Selecting from crystals that contain sulfur by minimum direct gap

Aim of this series: pick out, from 11 crystals that contain sulfur, a crystal with a minimum direct gap of 0.661 eV within 0.040 eV, calculating one candidate at a time with PBEsol in FLEUR MaX-R8.1. The calculations started from structures already relaxed with rev-vdW-DF2.

Listed below is the mean atomic mass of each candidate, known in advance.

```
candidate         mean atomic mass (u)
MoS2 (P6_3/mmc)                   53.4
Sn3Se5S (P3m1)                    87.0
Sn4Se3S (Pm)                      93.0
GeSb2Te2S2 (R3m)                  90.8
Ge2SeS (Pmn2_1)                   64.1
Sb2S3 (Pnma)                      67.9
Ge3SnS4 (Pm)                      58.1
WS2 (P6_3/mmc)                    82.7
WMoTe2SeS (P3m1)                 107.7
GeS (Pnma)                        52.3
B2CS (P3m1)                       16.4
```

Among crystals that contain sulfur, a higher mean atomic mass had mostly gone with a smaller minimum direct gap in earlier results. The search was steered by this. First candidate: Sb2S3. Its minimum direct gap came out as 1.195 eV. The last result was above the target. Next was Sn3Se5S, chosen for its higher mean atomic mass of 87.0 u, and it gave 0.742 eV. A linear estimate gave a mean atomic mass of about 90.4 u for the target. Among the remaining crystals, GeSb2Te2S2 (90.8 u) came nearest. It gave 0.736 eV. Too high, so a crystal with a higher mean atomic mass was taken next: Sn4Se3S (mean atomic mass 93.0 u). It gave 0.665 eV. The value fell within the tolerance, so the search ended with this crystal.